Adjusting pressure to reach a target volume per atom in BaHgPbSe3 (P-6)

The aim of this series is to determine at which pressure the volume per atom of BaHgPbSe3 (P-6) reaches 31.949 Å³, within 0.500 Å³. Calculations with PBE in VASP 6.6.1 are used to answer this. The available settings are limited to 0, 2, 4 and 8 GPa, and calculations at intermediate values are not possible.

The initial run was made at 0 GPa and produced 42.879 Å³. It is established that pressure lowers the volume per atom. Given that the value so far is too high, the next setting to examine is 4 GPa, and its result is 30.722 Å³. The target lies between the results at 0 GPa and 4 GPa, so the next run was made at 2 GPa, which lies between them. It gave 32.089 Å³. This lies within the tolerance of the target, and the search is concluded after three runs. If the runs are interpolated, 31.949 Å³ exactly is expected at approximately 2.20 GPa.